Target: mean nearest-neighbour distance = 2.4887 Å ± 0.0200 Å. Candidates: 13 crystals of four elements. Method: r2SCAN in GPAW, one candidate per run. Values of mean atomic mass, already known for all candidates, are as follows.

```
candidate    structure  mean atomic mass (u)
ZrTiSiGe          Pmmm                  60.0
ZrSnPb2O6         Amm2                  72.0
Ga2InAsP2        I-4m2                  65.2
Co3PtSi2Ge2         Pm                  71.7
RbIn2AgBr8         P-1                  88.5
Ba2VAsN4          P4mm                  57.1
Cu4GeSnTe6          Cm                 100.9
Nb2CrCN2         P-3m1                  46.3
LiIn3As2Se2      P-4m2                  82.4
ZrHfSi2Ge2          C2                  78.5
SrLi4CS          P-6m2                  22.8
NaGa2AgSe4         I-4                  73.3
AlCd2CuTe4       I-42m                 103.2
```

For crystals of four elements, earlier results indicate that the mean nearest-neighbour distance is mostly larger where the mean atomic mass is higher. The search uses this as a guide.

Calculation begins with ZrSnPb2O6, which gives 2.0932 Å. Since the value lies below the target, AlCd2CuTe4 is chosen for its higher mean atomic mass of 103.2 u. It yields 2.6673 Å. A linear estimate gives about 93.5 u for the mean atomic mass required. Among the candidates not yet calculated, RbIn2AgBr8 is closest at 88.5 u. Its result is 2.7197 Å. Deviation: the result for RbIn2AgBr8 lies further from the target, although its mean atomic mass suggested otherwise. The mean atomic mass is not decisive by itself. The search is continued. Since the value lies above the target, NaGa2AgSe4 is chosen for its lower mean atomic mass of 73.3 u. It yields 2.4990 Å. The tolerance is met, and this crystal is the one looked for. The search took four runs.